I looked for a crystal among 12 films with (0001) faces with an ionisation energy of 6.44 eV, give or take 0.10 eV. Each candidate was calculated in turn with PBEsol in GPAW.

Earlier calculations already give the band gap for all candidates. Here they are:

```json
[
  {"candidate": "In2O3(0001)", "crystal structure": "R-3c", "film": "14.5 Å", "band gap (eV)": 1.2},
  {"candidate": "K3Sb(0001)", "crystal structure": "P6_3/mmc", "film": "21.4 Å", "band gap (eV)": 0.5},
  {"candidate": "Na3Sb(0001)", "crystal structure": "P6_3/mmc", "film": "18.9 Å", "band gap (eV)": 0.5},
  {"candidate": "SrCd2As2(0001)", "crystal structure": "P-3m1", "film": "7.3 Å", "band gap (eV)": 0.3},
  {"candidate": "Ga2Se3(0001)", "crystal structure": "P6_122", "film": "12.8 Å", "band gap (eV)": 1.0},
  {"candidate": "ScInO3(0001)", "crystal structure": "R-3", "film": "9.6 Å", "band gap (eV)": 3.0},
  {"candidate": "C5S2O8(0001)", "crystal structure": "–", "film": "8 Å, S at the surface", "band gap (eV)": 2.4},
  {"candidate": "CaMg2Bi2(0001)", "crystal structure": "P-3m1", "film": "7.6 Å", "band gap (eV)": 0.7},
  {"candidate": "C(0001)", "crystal structure": "P6_3/mmc", "film": "6.2 Å, H-capped", "band gap (eV)": 2.6},
  {"candidate": "Mg3P2(0001)", "crystal structure": "P-3m1", "film": "13.0 Å", "band gap (eV)": 1.7},
  {"candidate": "Y2O3(0001)", "crystal structure": "R-3c", "film": "5.0 Å", "band gap (eV)": 2.2},
  {"candidate": "CO2(0001)", "crystal structure": "P3_121", "film": "4.6 Å", "band gap (eV)": 5.5}
]
```

For films with (0001) faces, earlier results point to a pattern: a larger band gap usually comes with a higher ionisation energy. That is what I went by here.

The first candidate is SrCd2As2(0001), and its ionisation energy comes out as 4.25 eV.

That is too low, so next is a crystal with a larger band gap: Mg3P2(0001), with 1.7 eV. It gives 3.91 eV.

Mg3P2(0001) did not follow the rule of thumb and moved away from the target, so band gap alone does not decide it. The search goes on. To bring the value up I chose ScInO3(0001), with a larger band gap (3.0 eV). It gives 6.50 eV.

This is the crystal I was looking for, so the search ends here.